## Finding the share of Ge replaced by Ga that gives Si7Ge4C (Cm) a desired lattice parameter b

The question addressed here is at which share of Ge replaced by Ga the lattice parameter b of Si7Ge4C (Cm) reaches 3.79 Å, within 0.01 Å, and it is answered by PET-OMat-S calculations in UPET 0.3.1. Calculations are available only at 0, 8.33, 12.5 and 25 %, so the answer can be given only in terms of these settings.

Starting at 12.5 %, the first run returns 3.76 Å.

This is too low, and a single run does not show in which direction the setting should move, so a second run is made at 25 %, giving 3.72 Å.

From a straight line through the last two results, the target should be reached at about 3.1 %, and the run at the nearest available setting, 0 %, yields 3.79 Å.

Since this agrees with the target of 3.79 Å within the tolerance, no further runs are needed.